Task: among 9 crystals of space group Pmmn, find one whose formation energy is -0.9082 eV/atom, within 0.0300 eV/atom. The formation energy comes from PET-OMAD-S calculations in UPET, done one at a time. The table below gives the mean atomic mass of each candidate, known in advance.

```
candidate,mean atomic mass (u)
WMoSi4,65
Nb2SiC,56
HfTa3Si4,104
InAu3,176
Mg2CdWTe6,111
YScN2,40
HfTiC2,63
Cu3Sn,77
Nb2S5,49
```

Previous results for crystals of space group Pmmn suggest a link: a higher mean atomic mass mostly comes with a higher formation energy. The choice of candidates follows this. First comes Cu3Sn, with a formation energy of -0.0208 eV/atom. Too high. The search moves to a lower mean atomic mass and takes YScN2 (40 u). Its result is -1.9377 eV/atom. By a linear estimate from the last two results, the target lies near a mean atomic mass of 60 u. The closest candidate left is HfTiC2 (63 u). It gives -0.9249 eV/atom. That matches the target of -0.9082 eV/atom, so this is the crystal sought. The search stops here.